Task: tune the pressure until TiWO5 (I4mm) has a band gap of 0.54 eV, within 0.01 eV. All runs are LDA in GPAW. All geometries had been relaxed with PBE before this step. The available settings are limited to 0, 3, 6, 9 and 12 GPa, and the answer must be sought among these.

The first run, at 0 GPa, gives 0.50 eV.

Since the first run already used an extreme setting and its value was too low, the search can only move one way. 6 GPa is next and gives 0.58 eV.

Going by a linear estimate, about 3.0 GPa. The nearest setting is 3 GPa, giving 0.54 eV.

That matches 0.54 eV within the tolerance. Search finished.